**Looking through crystals that contain zinc for a target effective electron mass**

We look for a crystal among 11 crystals that contain zinc whose effective electron mass is 0.166 mₑ, within 0.020 mₑ. The effective electron mass is calculated with PBE, using VASP, for one candidate after the other. The table below collects the band gap of the candidates, taken from earlier calculations.

| candidate | structure | band gap (eV) |
|---|---|---|
| MgZn4O5 | R3m | 0.9 |
| MgZn3Ge4O12 | C2 | 2.4 |
| BaZnSeO | Pm | 1.0 |
| MnZn6O8 | Fm-3m | 1.1 |
| HfZnTl2S4 | C2/m | 1.0 |
| Zn3CdTe4 | Amm2 | 0.8 |
| LiZnAs | half-Heusler | 0.5 |
| Mg3Zn4CdTe8 | Pm | 1.2 |
| ZrZnO3 | R3c | 3.6 |
| MgZnCd2O4 | Amm2 | 0.6 |
| ZnBeCd2Se4 | Pm | 0.9 |

The choice of candidate is guided by earlier results for crystals that contain zinc, in which a larger band gap mostly came with a larger effective electron mass. The search starts with HfZnTl2S4, which gives 0.678 mₑ. Since the result is above the target, we look for a smaller band gap. LiZnAs, at 0.5 eV, gives 0.044 mₑ. From a linear estimate, a band gap of about 0.6 eV should hit the target. Of the remaining crystals, MgZnCd2O4 is closest at 0.6 eV, and its result is 0.155 mₑ. This crystal is the one we were looking for, so the search ends after three runs.